## Screening crystals with the fluorite structure by lattice parameter a

In this exercise, the lattice parameter a of 9 crystals with the fluorite structure is calculated one at a time with PBE+D3(BJ) in GPAW 26.7.0 until one comes within 0.0400 Å of 6.2342 Å.

The following table gives the mean atomic mass, which is known in advance for all candidates:

```
candidate  mean atomic mass (u)
CaF2                       26.0
GeO2                       34.9
BaF2                       58.4
SrF2                       41.9
AgF2                       48.6
CuSn2                     100.3
BaCl2                      69.4
ZrS2                       51.8
CuCl2                      44.8
```

To pick the next candidate, we use a trend seen in earlier results for crystals with the fluorite structure: a higher mean atomic mass mostly comes with a larger lattice parameter a.

First, BaCl2 is calculated, giving 7.3043 Å. With the value above the target, GeO2 is chosen for its lower mean atomic mass of 34.9 u. It yields 4.7942 Å. Next, a linear estimate from the last two results gives a mean atomic mass of about 54.7 u, so ZrS2 (51.8 u) is calculated. It gives 6.1901 Å. Since the result is too low, we pick a crystal with a higher mean atomic mass, namely BaF2 (58.4 u), and get 6.2317 Å. This crystal matches the target of 6.2342 Å within the tolerance, so it is the one we were looking for.